The question here is at which biaxial strain in the (110) plane the density of SrTiO3 (cubic perovskite) reaches 4.91 g/cm³, within 0.01 g/cm³. We'll answer it with MS2 calculations in VASP. The runs are limited to 0, +0.8, +1.6 and +2.4 %, with nothing in between.

Starting at 0 %, we get 5.07 g/cm³.
The value so far is too high, and we know that stretching a crystal usually lowers its density. That points us to +0.8 %, which gives 5.02 g/cm³.
A straight line through the last two runs hits the target at about +2.56 %. The nearest setting we can use is +2.4 %, which gives 4.91 g/cm³.
That's on target: +2.4 % gives 4.91 g/cm³, and it took three runs in total.